Aim: find the biaxial strain in the (001) plane at which SrAg2Si2 (I4/mmm) has a strain normal to the plane of 0.803 % (tolerance 0.200 %). Method: optB88-vdW, run in CP2K. Calculations are limited to the settings -2, -1, +1 and +2 %.

First run at −2 %: 1.668 %.

+1 % next, because the value is too high and a crystal that is stretched in a plane usually gets thinner across it. Result: −0.858 %.

From a linear estimate the target lies at about −1.0 %. The run at −1 %, as near as is available, gives 0.853 %.

That meets the target of 0.803 % within tolerance. No further runs needed.